**Net spin moment per atom across crystals that contain iron: locating a match**

One candidate at a time, PBE calculations in VASP give the net spin moment per atom of 10 crystals that contain iron until one reaches 0.373 μB, within 0.060 μB. All crystals were relaxed with PBEsol first. Known from earlier calculations, the density of states near the Fermi level values of the candidates are as follows.

```
candidate    structure  DOS within 0.2 eV of the Fermi level (states/eV per atom)
NbFeSn2O6       P4/mmm                                                       0.34
BiFeO3             R3c                                                       0.60
MnFe2Pd3          Pmmm                                                       0.60
AlFeO3             R32                                                       0.57
Ba2Fe2S2OF2     I4/mmm                                                       0.39
Fe3Cu3Se4           Cm                                                       0.66
SrFeCO2         P4/mmm                                                       0.36
Fe2Ni3Ru3         Pmmm                                                       1.09
GaFe2BiO6           R3                                                       0.49
Fe2CoNi         P4/mmm                                                       1.19
```

For crystals that contain iron, a higher density of states near the Fermi level has mostly come with a larger net spin moment per atom in earlier results, and the choice uses this.

First up: AlFeO3. Result: 0.938 μB.

The last result is above the target, so the search moves to a lower density of states near the Fermi level. NbFeSn2O6, with 0.34 states/eV per atom, gives 0.322 μB.

The search ends with NbFeSn2O6, at 0.322 μB, after two runs.